The biaxial strain in the (001) plane at which the volume per atom of Fe2NiB3 (Cmcm) reaches 7.551 Å³, within 0.010 Å³, is determined from MACE-MPA-0 calculations performed with MACE. No settings other than -4.5, -3, -1.5 and 0 % were available for the calculations.

The search is started at 0 %, where 7.817 Å³ is obtained. Because stretching a crystal usually gives it more volume and the current value was too high, -3 % was chosen for the next run, giving 7.634 Å³.

A straight line through the last two runs reaches the target at about -4.4 %. The nearest available setting, -4.5 %, gives 7.550 Å³. The tolerance is therefore satisfied, and the search was completed after three runs.

A complete list of the runs, in order of execution, is provided in the following table.

```
strain (%)  volume per atom (Å³)
0                          7.817
-3                         7.634
-4.5                       7.550
```